The task is to identify which of 9 crystals that contain mercury has a formation energy within 0.070 eV/atom of -0.448 eV/atom, calculating the formation energy with PBE+U in VASP for one candidate at a time.

For each candidate, the volume per atom is known from earlier calculations:

```
candidate	structure	volume per atom (Å³)
AlCoHgO4	Imma	11.12
Cs6Gd4TlHg12	Immm	36.24
CrHg2OF5	P3_1	15.12
Ni2HgAs2O8	Fddd	13.37
FeHgGe2O6	C222	17.39
CrHgSbO4	Pnma	16.62
Fe2HgF6	P4_2/mnm	14.25
Ba3Eu2Hg5Sn	P-6m2	34.72
FeHgF4	I4/mcm	13.76
```

Earlier results show a trend for crystals that contain mercury. Those whose volume per atom is larger mostly have a higher formation energy, and this guides the selection.

First, CrHgSbO4 is calculated. Its formation energy is -1.374 eV/atom. Below target, so the search moves to Cs6Gd4TlHg12, with a larger volume per atom (36.24 Å³), and obtains -0.136 eV/atom. Since the value is above the target, the next candidate has a smaller volume per atom: Ba3Eu2Hg5Sn at 34.72 Å³, giving -0.417 eV/atom. This crystal meets the target of -0.448 eV/atom, and the search stops here.